### Adjusting pressure to set the lattice parameter a of LaScAl2O6 (P4/mmm)

The aim is to find the pressure at which the lattice parameter a of LaScAl2O6 (P4/mmm) equals 3.68 Å to within 0.01 Å. Calculations were performed with PBE in GPAW 26.7.0. Calculations are available only at 0, 5, 10 and 15 GPa.

At 0 GPa, the first calculation yields 3.74 Å.

It is known that pressure usually shortens the lattice parameters. As the value so far is too high, the next run used 10 GPa and yielded 3.68 Å. This value lies within the tolerance of the target, and the search stops here.